# How I found the pressure for a chosen lattice parameter c in CrAl3O6 (R3)

I wanted to find the pressure at which CrAl3O6 (R3) has a lattice parameter c of 13.02 Å, give or take 0.01 Å, and used rigid-ion Morse in LAMMPS to get there. For this I'm restricted to runs at 0, 1.5, 3 and 6 GPa.

My first run was at 0 GPa, which gives 13.13 Å.

At this point the value is too high. Since pressure usually shortens the lattice parameters, I moved to 3 GPa, which gave 13.08 Å.

Fitting a straight line to the last two points puts the target near 6.6 GPa, so I ran the closest available setting, 6 GPa, and got 13.02 Å.

This is close enough to 13.02 Å, so no further runs were needed.